PBE+U calculations in VASP are used to identify, among 14 crystals that contain oxygen, a crystal whose volume per atom equals 12.87 Å³ within 0.30 Å³. One candidate is calculated at a time. The table below lists the previously known mean atomic mass of each candidate.

```
candidate             mean atomic mass (u)
Eu2ErTaO6 (Fm-3m)                     74.8
KLi4VO5 (P-1)                         18.0
LaV2BiO8 (I-4m2)                      48.1
BaHfAl2O6 (R32)                       46.6
BaCr3O6 (C2/m)                        38.9
Ca3Mn2O5 (Immm)                       31.0
BaMn2B2O7 (P1)                        31.7
CaCr2P2O8 (R-3)                       25.7
NbCo2WO8 (C2/m)                       43.6
Mg4AlFeO7 (P6_3/mmc)                  22.5
RbVGeO4 (Pna2_1)                      39.0
VFe2As3O12 (Cmm2)                     32.2
Ca4Mn2O7 (Cmce)                       29.4
Cs4CrSbO5 (Cm)                        71.4
```

In previous results for crystals that contain oxygen, the mean atomic mass and the volume per atom tend to rise together, so a higher mean atomic mass is taken to indicate a larger volume per atom when candidates are selected.

KLi4VO5 is calculated first and gives 10.75 Å³. The value falls short of the target, so a candidate with a higher mean atomic mass is chosen. For CaCr2P2O8 (25.7 u), 11.57 Å³ is obtained. A straight line through the last two results places the target at a mean atomic mass of about 37.9 u. Of the remaining candidates, BaCr3O6 (38.9 u) lies closest and gives 11.84 Å³. The result lies below the target, and the next candidate is therefore NbCo2WO8, whose mean atomic mass is higher at 43.6 u. A value of 12.99 Å³ is obtained. This crystal is therefore the one sought, and the search was ended after four runs.